Among 11 crystals of space group Pmm2 that contain selenium, we seek one whose effective electron mass is 0.150 mₑ, to within 0.004 mₑ. Runs in Quantum ESPRESSO 7.5 with PBE give the effective electron mass candidate by candidate.

The band gap of each candidate is known from earlier calculations and appears below.

```
candidate     band gap (eV)
MgZn3Se4              1.440
Zn2Cd2Te2SeS          0.439
MgZnSeS               1.969
Zn2Cd2TeSe3           0.359
MgZn2HgSe4            0.625
Mg3HgSe2S2            1.285
Mg2Cd2Te2SeS          1.076
ZnBe2CdTeSe3          0.946
Zn3HgSe2S2            0.556
Be2Cd2TeSe3           0.802
Pb2SeS                0.474
```

Earlier results for crystals of space group Pmm2 that contain selenium show a trend: the band gaps and effective electron masses mostly rise together. This trend steers the choice of the next candidate.

For Mg3HgSe2S2, the first candidate, the calculation gives 0.195 mₑ.

Since the value is too high, we choose Be2Cd2TeSe3, whose band gap is smaller at 0.802 eV. Its result is 0.132 mₑ.

From a straight line through the last two points, the target falls at a band gap of about 0.940 eV. We take ZnBe2CdTeSe3 (0.946 eV), the nearest one left, and get 0.151 mₑ.

The result matches the target of 0.150 mₑ within the tolerance. This is the crystal the search looks for.